For VFeSb (half-Heusler), the volume per atom is to reach 15.91 Å³, within 0.01 Å³. The strain along [001] under uniaxial stress needed for this is found with r2SCAN calculations in VASP. Runs are available only at 0, +0.5, +1 and +1.5 %.

The search starts at 0 %. This gives 15.87 Å³.
So far the value is too low. It is known that stretching a crystal usually gives it more volume. The search therefore moves to +1 %, which gives 15.95 Å³.
A straight line through the last two runs reaches the target at about +0.50 %. The nearest setting available is +0.5 %. It gives 15.91 Å³.
This lies close enough to the target of 15.91 Å³. The search stops after three runs.

For reference, the runs are listed below in the order in which they were made.

```json
[
  {"strain (%)": 0, "volume per atom (Å³)": 15.87},
  {"strain (%)": 1, "volume per atom (Å³)": 15.95},
  {"strain (%)": 0.5, "volume per atom (Å³)": 15.91}
]
```